## A survey of crystals that contain phosphorus for a target Young's modulus

There are 13 crystals that contain phosphorus to choose from, and the aim is a Young's modulus of 104.37 GPa, within 6.00 GPa. Each candidate's Young's modulus is computed separately at the MACE-MPA-0+D3(BJ) level in MACE 0.3.16.

From earlier work, the formation energy is available for each of the candidates, and is collected in the following table.

```
candidate,formation energy (eV/atom)
Al5SbAs2P2 (R3m),-0.38
NaPO3 (R-3c),-1.90
InP (wurtzite),-0.17
Be2SiGeAsP3 (P1),-0.29
Al2AsP (R3m),-0.50
Al4Ga2Sb3AsP2 (P1),-0.27
MnZnPCl (R3m),-0.40
GaIn7As2P6 (Pm),-0.20
GePTe3 (R-3),0.09
Al6GaP7 (R3m),-0.56
Al6SbAs3P2 (Cm),-0.41
Ga2AsP (R3m),-0.36
B4P3N (P-43m),-0.30
```

The choice is guided by earlier results for crystals that contain phosphorus, in which the Young's modulus is mostly lower where the formation energy is higher. The first candidate is NaPO3, whose Young's modulus comes out at 283.96 GPa. Being too high, the result points towards a higher formation energy. The choice falls on Al6GaP7 (−0.56 eV/atom), which gives 112.79 GPa. Of the candidates not yet calculated, Al2AsP, with a formation energy of −0.50 eV/atom, lies nearest to the linear estimate of −0.49 eV/atom. It gives 101.06 GPa. This is the crystal that was sought, and the search ends after three runs.